# Searching among crystals that contain magnesium for a chosen volume per atom

Which of 12 crystals that contain magnesium has a volume per atom of 21.97 Å³, within 0.80 Å³? To answer this, the volume per atom of one candidate after another is calculated with PBE in VASP 6.6.1.

For all candidates, the mean atomic mass is known in advance, as shown below.

```
candidate      structure  mean atomic mass (u)
MgSc3HfIn3O12         C2                  43.7
LiMgAg2           P4/mmm                  61.7
Mg3CO               Cmme                  20.2
Mg2ZnCdO4         I4/mmm                  36.3
Mg3Mn3In2             C2                  58.4
Mg3Cd5Te8             Cm                 103.5
Nd6MgMnCo           Immm                 111.5
Mg6ZnCdO8           C2/m                  28.2
MgZn3O4               Pc                  35.6
MgCdSn2O4           Amm2                  54.8
Mg6Te4SeS           C222                  63.9
Mg3Au              P-3c1                  67.5
```

In earlier results for crystals that contain magnesium, candidates with a higher mean atomic mass have mostly had a larger volume per atom. This is used here to narrow the choice. The first candidate is Mg6Te4SeS, and its volume per atom comes out as 30.94 Å³. As the result exceeds the target, we turn to a crystal with a lower mean atomic mass, namely MgZn3O4 (35.6 u), which yields 12.33 Å³. A straight line through the last two results puts the target at a mean atomic mass of about 50.3 u. Of the crystals left, MgCdSn2O4 comes nearest (54.8 u), and it gives 15.72 Å³. Since the last result is too low, LiMgAg2 is chosen next for its higher mean atomic mass of 61.7 u. The calculation gives 17.47 Å³. After four runs, the search ends without a match. The results so far, taken together with the rule that guided the search, indicate that the wanted crystal should have a mean atomic mass between 61.7 u and 63.9 u. None of the untried candidates falls in that range, however. The closest result was that of LiMgAg2, at 17.47 Å³.